**ZnAu (CsCl type): adjusting pressure to obtain a required lattice parameter a**

This brief records a search for the pressure that brings the lattice parameter a of ZnAu (CsCl type) to 3.112 Å, to within 0.006 Å, using PBE as implemented in SIESTA 5.4.2. Calculations are available only at the following settings: 0, 5, 10 and 20 GPa.

A first calculation is made at 0 GPa, with the result 3.178 Å. At this stage the result is too high. It is known that pressure usually shortens the lattice parameters. The search therefore moves to 10 GPa, where the value is 3.113 Å. The target is thereby reached within the tolerance, which ends the search after a total of two runs.